To find a change in volume per atom of 2.080 %, within 0.100 %, among 11 bismuth-doped crystals, we calculate the change in volume per atom of single candidates in turn, with PBEsol in VASP 6.6.1. Earlier calculations have already provided the distance to the site's neighbours for all candidates. They are collected in the following table.

```
candidate	crystal structure	defect	mean distance to neighbours (Å)
NaAlTeS	Pmm2	Bi-doped, cell of 32 atoms	2.684
BaZr2PbO6	Pmm2	Bi-doped, cell of 40 atoms	2.391
Si5SnC6	R3	Bi-doped, cell of 48 atoms	2.247
Zn2SeS	R3m	Bi-doped, cell of 32 atoms	2.606
GaAs	zinc blende	Bi-doped, cell of 32 atoms	2.650
PdIrGe	P4/nmm	Bi-doped, cell of 24 atoms	2.671
ZnBeO2	I-42d	Bi-doped, cell of 32 atoms	2.220
Pb2TeS	R-3m	Bi-doped, cell of 28 atoms	3.188
Zr2Hf2CN3	R3m	Bi-doped, cell of 32 atoms	2.432
SiGe2Pb	R3m	Bi-doped, cell of 28 atoms	2.725
LaAlO3	Imma	Bi-doped, cell of 40 atoms	2.680
```

Earlier results for bismuth-doped crystals show that those with a larger distance to the site's neighbours mostly have a smaller change in volume per atom. We use this to guide the choice. The first candidate is Bi-doped Pb2TeS, and its change in volume per atom comes out as -0.087 %. Too low, then, and so the next candidate should have a smaller distance to the site's neighbours. We take Bi-doped SiGe2Pb (2.725 Å) and find 0.776 %. We fall short of the target, so the next candidate is Bi-doped Zn2SeS, with a smaller distance to the site's neighbours of 2.606 Å. Its result is 3.030 %. The last two results, joined by a straight line, reach the target at a distance to the site's neighbours of roughly 2.656 Å. Bi-doped GaAs, with 2.650 Å, is the nearest candidate left, and its result is 2.148 %. That is close enough to the target of 2.080 %, so this crystal is our answer.